Using PBEsol in GPAW 26.7.0, I looked for the biaxial strain in the (111) plane that brings the band gap of ZnS (zinc blende) to 1.955 eV, to within 0.007 eV. I should say that runs are possible at -1, -0.5, 0, +0.5 and +1 % and at nothing in between.

At 0 %, the first calculation gave 2.077 eV. That is too high, and from one run alone it isn't clear which way to go, so the second run was at +1 %. It gave 1.957 eV. This result is close enough to 1.955 eV, so no further runs are needed. The search took two runs in total.